We have 11 crystals that contain tantalum. We want one whose effective hole mass is 1.60 mₑ, give or take 0.03 mₑ. Candidates are calculated one by one with PBE+U in SIESTA. The structures were relaxed beforehand with PBEsol.

Below is the band gap for each candidate. These values come from earlier calculations.

```
candidate	structure	band gap (eV)
Ta3VO10	P4mm	0.30
TaSbO5	P2/m	0.61
Ta3NbO10	Pm	1.92
Li2TaVO6	R-3	1.64
Ta3SbO10	P4mm	1.29
Ta3SbO10	Pmm2	1.05
Ta3VO10	Pm	1.60
Li2TaSbO6	R-3	2.94
Li2TaAsO6	R-3	2.65
Li2TaNbO6	R-3	2.78
Ta2FeBiO8	Cm	1.57
```

We use a rule from earlier results for crystals that contain tantalum. A larger band gap usually comes with a larger effective hole mass. This guides the choice. First up is Ta3VO10 (P4mm), with a result of 1.48 mₑ. A larger band gap should bring the value up. So we try TaSbO5, at 0.61 eV. The result is 1.59 mₑ. This is the crystal we were looking for.